The aim is to find the strain along [010] under uniaxial stress at which Zr3Hf4Sn (Pmm2) has a volume per atom of 22.603 Å³ (within 0.009 Å³), using MACE-MPA-0 calculations carried out with MACE 0.3.16. Runs are restricted to -1.5, -1, -0.5 and 0 %.

At 0 %, the initial value is 22.623 Å³.

It is known that stretching a crystal usually gives it more volume. With the current value too high, −1 % is chosen next and yields 22.536 Å³.

With the target enclosed by the values at −1 % and 0 %, an intermediate setting, −0.5 %, is chosen, yielding 22.578 Å³.

Between the adjacent settings −0.5 % and 0 % the results enclose 22.603 Å³ without either lying within the tolerance. A linear estimate between them gives about −0.22 %. The closest of the computed results is 22.623 Å³, obtained for 0 %.